A search over the biaxial strain in the (001) plane for a chosen volume per atom of Al2CoNi (P4/mmm)

Using PET-OMat-S in UPET 0.3.1, we seek the biaxial strain in the (001) plane for which the volume per atom of Al2CoNi (P4/mmm) comes to 11.88 Å³, allowing a tolerance of 0.01 Å³. Only the settings 0, +1, +2 and +3 % were available for the calculations, and any answer must be drawn from them.

Starting at 0 %, the calculation returns 11.84 Å³.
The value so far was too low. Because stretching a crystal usually gives it more volume, the next run used +2 %, which gave 11.95 Å³.
Drawing a straight line through the last two results places the target near +0.7 %. The run at +1 %, the nearest possible setting, gives 11.89 Å³.
This meets the target of 11.88 Å³ within the tolerance, and the search stops.

Each run described in this section appears in the table below, arranged in the order in which it was made.

<table>
<tr><th>strain (%)</th><th>volume per atom (Å³)</th></tr>
<tr><td>0</td><td>11.84</td></tr>
<tr><td>2</td><td>11.95</td></tr>
<tr><td>1</td><td>11.89</td></tr>
</table>